We want to find, among 16 crystals of space group I4/m, one whose band gap is 2.01 eV to within 0.10 eV. Each candidate is calculated in turn with PBE in SIESTA. Earlier calculations already give the formation energy of each candidate, as listed in the table below.

```
candidate,formation energy (eV/atom)
Ca2MgMoO6,-2.709
Nb4N5,-1.276
TiSnPb2O6,-1.924
Fe4Ni,-0.013
La2ScAlO6,-3.432
Sr2ZrHfO6,-3.445
Li4NbO4,-2.198
MgCd2MoO6,-1.752
Ca2HfSnO6,-2.791
Sr2ZnMoO6,-2.468
Nb4CN4,-1.043
Sr2ZrRuO6,-2.674
Mg2HfSnO6,-2.305
Ca2TiMoO6,-2.812
MgMoPb2O6,-1.869
Nb4C5,-0.116
```

Since earlier results for crystals of space group I4/m show that those with a higher formation energy mostly have a smaller band gap, we let the formation energy guide which candidate comes next.

1. Starting with Nb4C5, the band gap is 0.00 eV.
2. Below target. The next choice is MgCd2MoO6, with a lower formation energy of -1.752 eV/atom. Its result is 1.78 eV.
3. Drawing a straight line through the two latest results suggests a formation energy of roughly -1.963 eV/atom. The closest remaining crystal is TiSnPb2O6, at -1.924 eV/atom, which yields 2.02 eV.

That matches the target of 2.01 eV closely enough, and this crystal is the one the search was after.